Which pressure gives Ga2InBN4 (Cm) a density of 6.68 g/cm³? A deviation of up to 0.03 g/cm³ is accepted. The density is calculated with PBE+D3(BJ) in VASP. Calculations can be done for 0, 5, 10 and 20 GPa and for no other setting.

Start at 0 GPa. This gives 6.09 g/cm³. The result is too low, and pressure raises the density. So 5 GPa is the next setting. It yields 6.26 g/cm³. A straight line through the last two runs reaches the target near 17.4 GPa. The nearest available setting is 20 GPa, which gives 6.69 g/cm³. The target is 6.68 g/cm³, and this result lies within the tolerance. We stop here.